## Finding the pressure at which Ge (P6_3/mmc) reaches a target lattice parameter c

We determine at what pressure the lattice parameter c of Ge (P6_3/mmc) comes to 6.5121 Å within a tolerance of 0.0070 Å. The calculations are carried out with r2SCAN in VASP. Only the settings 0, 1.5, 3 and 6 GPa are admissible in the runs, which means that the search proceeds over these values alone.

Starting at 0 GPa, we obtain 6.5963 Å. As the current result is too high and pressure usually shortens the lattice parameters, the search continues on the side this indicates, with 1.5 GPa. That run gives 6.5546 Å. Fitting a straight line to the last two results suggests a setting of about 3.0 GPa. The run at 3 GPa, which is closest to this estimate, gives 6.5169 Å. With 6.5169 Å at 3 GPa, the target of 6.5121 Å is met, and the search ends after three runs.